Which of the crystals that contain selenium comes closest to the wanted volume per atom

The search concerns 9 crystals that contain selenium. The aim is to find one with a volume per atom of 21.930 Å³ ± 0.300 Å³, calculating the candidates one at a time with PBE in VASP.

For all candidates, the mean atomic mass is known in advance. The values are as follows.

| candidate | mean atomic mass (u) |
|---|---|
| K2Li2GeSe4 (Fddd) | 53.4 |
| MgZn4Se2S3 (R3m) | 54.0 |
| Sc4Se3N (Pm-3m) | 53.8 |
| Sn4TeSeS2 (I-4m2) | 93.2 |
| Cd7Te2Se2S3 (Imm2) | 92.6 |
| GaAgSeS (C2) | 72.2 |
| AlGaSe3 (R-3) | 66.7 |
| Zn5Se2S3 (R3m) | 58.1 |
| CdSnTeSe (R3m) | 109.4 |

Among crystals that contain selenium, a higher mean atomic mass has mostly gone with a larger volume per atom in earlier results. The choice of candidates follows this.

Starting with CdSnTeSe, the result is 28.239 Å³. The value lies above the target. Next comes GaAgSeS, which has a lower mean atomic mass, namely 72.2 u, and gives 23.879 Å³. The last two results, taken on a straight line, point to a mean atomic mass near 55.6 u. The next candidate is therefore MgZn4Se2S3, at 54.0 u, which gives 22.111 Å³. This crystal fulfils the condition. The search ends after three runs.